## Exercise: choosing from crystals that contain tellurium by band gap

We searched among 9 crystals that contain tellurium for one with a band gap of 1.04 eV, within 0.04 eV, calculating the band gap of one candidate at a time with RPBE+D3 in GPAW 26.7.0. All crystal structures had been relaxed beforehand with PBE.

For every candidate, the mean atomic mass had been known beforehand. The table below gave it.

```
candidate    structure  mean atomic mass (u)
ZnTe       zinc blende                  96.5
Sb2Te2Se            Cm                 115.5
CdHgTeSe           R3m                 129.9
ZnHgTeSe          Pmm2                 118.1
CdTe       zinc blende                 120.0
MgZnCdTe3         P3m1                  97.5
AuSbTe2           R-3m                 143.5
ZnCdHgTe3         P3m1                 126.9
MgHgTeSe          Pmm2                 107.9
```

For crystals that contain tellurium, earlier results indicated that a higher mean atomic mass mostly went with a smaller band gap. We used this to choose among the candidates.

The first candidate was MgHgTeSe, whose band gap came out as 0.57 eV.

Since the value was below the target, the search moved to a lower mean atomic mass with ZnTe, at 96.5 u, which gave 1.24 eV.

Treating the last two results as lying on a straight line suggested a mean atomic mass of about 99.9 u, so MgZnCdTe3, with 97.5 u, was calculated next, yielding 1.04 eV.

The result was within the tolerance of the target, which identified this crystal as the one sought.